I searched 10 crystals that contain zirconium for a minimum direct gap of 5.81 eV, allowing 0.06 eV either way, calculating one candidate at a time with PBE+D3(BJ) in GPAW.

Each candidate's formation energy is known from earlier calculations and is given in the following table.

| candidate | formation energy (eV/atom) |
|---|---|
| ZrSnN2Cl2 (C2/m) | −1.093 |
| ZrS2 (CdI2 type) | −1.691 |
| ZrTiN2Cl2 (P2/m) | −1.761 |
| ZrHfS4 (P-3m1) | −1.697 |
| ZrTiBr2N2 (Pmm2) | −1.616 |
| ZrHf4S10 (C2/m) | −1.700 |
| ZrSn3Se6S2 (P3m1) | −0.676 |
| ZrTiCl8 (P2) | −1.813 |
| ZrHfF8 (P2) | −3.666 |
| ZrPtS4 (P3m1) | −1.057 |

For crystals that contain zirconium, the earlier data suggest a pattern: the formation energy and the minimum direct gap mostly move in opposite directions. So when I needed a smaller minimum direct gap, I looked at candidates with a higher formation energy.

First I calculated ZrTiCl8 and got 2.50 eV. To bring the value up, I turned to a crystal with a lower formation energy. That was ZrHfF8, at −3.666 eV/atom, which gave 5.83 eV. Since this result is within the tolerance, I stopped here. This is the crystal the search was for.